Locating, among point defects in crystals that contain nitrogen, a crystal of given defect formation energy

Which of 9 point defects in crystals that contain nitrogen reaches a defect formation energy of 8.47 eV, within 0.30 eV? To answer this, I computed the defect formation energy of one candidate at a time with MACE-MPA-0 in MACE.

The outward shift of the neighbours of every candidate is known from earlier calculations and is given in the following table.

| candidate | crystal structure | defect | mean outward shift of neighbours (Å) |
|---|---|---|---|
| ScGaIn4N6 | C2/m | N vacancy (next to 1 Ga, 3 In and 2 Sc), cell of 23 atoms | 0.01 |
| ScAl2InN4 | P3m1 | Sc vacancy, cell of 31 atoms | 0.10 |
| ZrHf2Sn3N8 | P1 | Zr-on-Sn antisite (site 2 of 3), cell of 28 atoms | 0.00 |
| AlGa5As2N4 | P3m1 | As vacancy (next to 3 Al and 1 Ga), cell of 35 atoms | -0.24 |
| Al3Ga2InN6 | P3m1 | Ga-on-Al antisite (site 3 of 3), cell of 36 atoms | 0.05 |
| Ga3InN4 | P6_3mc | Ga vacancy, cell of 31 atoms | 0.14 |
| Zr2CN | R-3m | C vacancy, cell of 27 atoms | 0.09 |
| ScAl3In2N6 | P3m1 | Al vacancy (site 1 of 3), cell of 35 atoms | 0.32 |
| Nb4CN2 | I-4m2 | Nb vacancy (5-fold site), cell of 34 atoms | 0.01 |

The choice of candidates was guided by earlier results for point defects in crystals that contain nitrogen, in which a larger outward shift of the neighbours was mostly accompanied by a higher defect formation energy.

I started the search with the Nb vacancy in Nb4CN2, whose defect formation energy came out as 2.32 eV.

This is too low, so I turned to a crystal with a larger outward shift of the neighbours: the Al vacancy in ScAl3In2N6, whose outward shift of the neighbours is 0.32 Å. It gave 8.61 eV.

This agrees with 8.47 eV within the tolerance, so no further candidates needed to be examined.